Which of 11 crystals of four elements has a minimum direct gap of 0.7 eV, within 0.1 eV? The minimum direct gap is calculated for one candidate at a time with PBE in GPAW. The following table gives the mean nearest-neighbour distance of the candidates, as obtained in earlier calculations.

```
candidate           mean nearest-neighbour distance (Å)
LiMn2InTe4 (I-42m)                                2.731
Sr2NiTeO6 (Immm)                                  2.078
CaSc2CO2 (I4/mmm)                                 2.236
PbBiSbO6 (P312)                                   2.101
Ba2ZnB6O12 (R-3)                                  1.531
CsScTeSe (Pmm2)                                   2.882
CaZrAl2O6 (P4/mmm)                                1.988
Si2GeSnO8 (Cmmm)                                  1.845
Zn2CdTe2Se (P3m1)                                 2.613
Al2Ga2InSb5 (Imm2)                                2.703
BaSnO2F2 (R3m)                                    2.225
```

Previous results for crystals of four elements point to a common trend, in which candidates with a larger mean nearest-neighbour distance mostly have a smaller minimum direct gap. This trend is used to pick the next candidate. For the first candidate, PbBiSbO6, the calculation gives 1.4 eV. Since the value is too high, a candidate with a larger mean nearest-neighbour distance is chosen next. This is CaSc2CO2, whose mean nearest-neighbour distance is 2.236 Å, and its result is 0.7 eV. That meets the target of 0.7 eV within the tolerance, and the search stops after two runs.